## Tuning the band gap of CdCO3 (R-3c) by biaxial strain in the (10-10) plane

Target: band gap of CdCO3 (R-3c) equal to 3.288 eV, within 0.009 eV. The biaxial strain in the (10-10) plane needed is found from r2SCAN calculations in VASP. Runs are possible only at the following settings: -1.5, -0.75, 0, +0.75 and +1.5 %.

The search begins at 0 %, which gives 3.416 eV.
This is too high. The direction is not known from one run, so a second run is made at +1.5 %. It gives 3.286 eV.
This falls within the tolerance, so no further settings were tried.
For exactly 3.288 eV, interpolation between runs gives about +1.477 %.